## Selecting from crystals that contain nitrogen by shear modulus

Among 10 crystals that contain nitrogen, we look for one with a shear modulus of 33.2 GPa, within 6.0 GPa. Each candidate is calculated in turn, using PET-OMAD-S in UPET. Earlier calculations give the following values of volume per atom for the candidates.

| candidate | structure | volume per atom (Å³) |
|---|---|---|
| SiGeSnN4 | Cm | 10.44 |
| Hf3NbN4 | Cmmm | 11.17 |
| HfTi3C2N2 | Pmm2 | 10.20 |
| ZrSi4GeN8 | R3m | 9.48 |
| TaVN2 | P31m | 10.21 |
| ScN | P6_3/mmc | 13.14 |
| WMoN2 | P-3m1 | 9.88 |
| Hf3W3C5N | P31m | 11.28 |
| La3Si2N3O4 | Immm | 11.92 |
| Sn2NCl | R-3m | 19.77 |

We choose with a rule drawn from earlier results for crystals that contain nitrogen: a larger volume per atom mostly means a lower shear modulus.

The search begins with TaVN2, which gives 167.4 GPa. Too high. The next candidate, Sn2NCl, has a larger volume per atom (19.77 Å³) and gives 19.6 GPa. The result lies below the target. We therefore move to ScN, with a smaller volume per atom of 13.14 Å³, and obtain 77.1 GPa. There is no match, then. According to both the search rule and the results in hand, the crystal we want ought to have a volume per atom somewhere between 13.14 Å³ and 19.77 Å³. None of the untried candidates lies between those values. Of everything computed, Sn2NCl came closest, at 19.6 GPa.